We calculate the effective hole mass of 11 crystals of four elements one by one with PBEsol in VASP 6.6.1 until one reaches 0.681 mₑ within 0.050 mₑ. Earlier calculations provide the band gap of each candidate, listed below.

| candidate | structure | band gap (eV) |
|---|---|---|
| ScBiSeO2 | Cmcm | 0.92 |
| Cd4SiGeO8 | P3m1 | 1.02 |
| Rb2TlBiCl6 | Fm-3m | 1.73 |
| Al3Ga3InSb7 | Cm | 0.46 |
| Li4Si2PN3 | Amm2 | 0.53 |
| GaAuSiSe4 | I-4 | 1.06 |
| SrGaSnH | P3m1 | 0.44 |
| Sc4AlGaAs6 | P3m1 | 0.83 |
| Li4Nb4SO7 | Cm | 1.35 |
| ScInTl2F6 | Fm-3m | 1.77 |
| Bi2IBrO2 | Pmn2_1 | 2.05 |

The search relies on earlier results for crystals of four elements, in which a larger band gap mostly comes with a larger effective hole mass. The search begins with SrGaSnH. Its effective hole mass is 0.070 mₑ. The result is too low, so we move to a crystal with a larger band gap: GaAuSiSe4, with 1.06 eV. It gives 0.266 mₑ. The last value lies below the target, so the next candidate needs a larger band gap. We choose Li4Nb4SO7 (1.35 eV), which gives 0.688 mₑ. This is the crystal in question, and the search ends after three runs.